At what share of Ge replaced by Si would the lattice parameter a of Ge5Sn3 (R3) reach 10.070 Å, within 0.010 Å? Calculations with r2SCAN in VASP were used to find out. Only a fixed set of settings was available for the simulations: 0, 20, 60, 80 and 100 %.

A first calculation at 80 % yielded 10.163 Å.

The first value was too high. Without knowing which way to move, we ran a second calculation at 60 %, which gave 10.216 Å.

Moving away from the target prompted a turn to 100 %, giving 10.065 Å.

With that, the target of 10.070 Å was met, and the search stopped.

All of these runs are collected in the following table, in the order they were carried out.

| share replaced (%) | a (Å) |
|---|---|
| 80 | 10.163 |
| 60 | 10.216 |
| 100 | 10.065 |